## Finding the strain along [100] under uniaxial stress that gives Si3GeC2 (Cmc2_1) a chosen band gap

Using VASP 6.6.1 with SCAN+rVV10, we search for the strain along [100] under uniaxial stress at which Si3GeC2 (Cmc2_1) reaches a band gap of 1.42 eV, within 0.01 eV. The crystal structures were relaxed beforehand with HSE06, a different method from the one used for these values. Calculations are available only at the following settings: -0.5, 0, +0.5 and +1 %.

The search begins at 0 %, where the result is 1.37 eV. The result is too low, but one run says nothing about the direction. A second run at +1 % gives 1.23 eV.

A straight line through the last two runs reaches the target at about -0.36 %. The nearest available setting is -0.5 %, which gives 1.42 eV. The search therefore ends after three runs, since the result is within the tolerance.